This search determines which of 13 crystals of two elements reaches a mean nearest-neighbour distance of 1.847 Å within 0.040 Å. The mean nearest-neighbour distance is obtained with LAK in VASP 6.6.1, for one candidate per run. The mean atomic mass of each candidate is already known and is listed below.

```
candidate            mean atomic mass (u)
NaCl (rock salt)                    29.22
PtSi (P2_13)                       111.58
Be2C (antifluorite)                 10.01
PdSb (rock salt)                   114.09
AlN (rock salt)                     20.49
WMo3 (Fm-3m)                       117.92
SiGe (R-3m)                         50.36
TaRh3 (Cu3Au type)                 122.42
SiGe3 (P3m1)                        61.49
OsS2 (Pa-3)                         84.78
YIr (CsCl type)                    140.56
YCu (CsCl type)                     76.23
Sn3N4 (Fd-3m)                       58.88
```

The choice is guided by earlier results for crystals of two elements: in these, the mean nearest-neighbour distance is mostly larger where the mean atomic mass is higher. Starting with YIr, the calculation yields a mean nearest-neighbour distance of 2.998 Å. Above target. Selecting a lower mean atomic mass: AlN, mean atomic mass 20.49 u, result 2.019 Å. Since the value exceeds the target, the search moves to a lower mean atomic mass. Be2C, at 10.01 u, gives 1.870 Å. The search is complete: the crystal sought has been identified after three runs.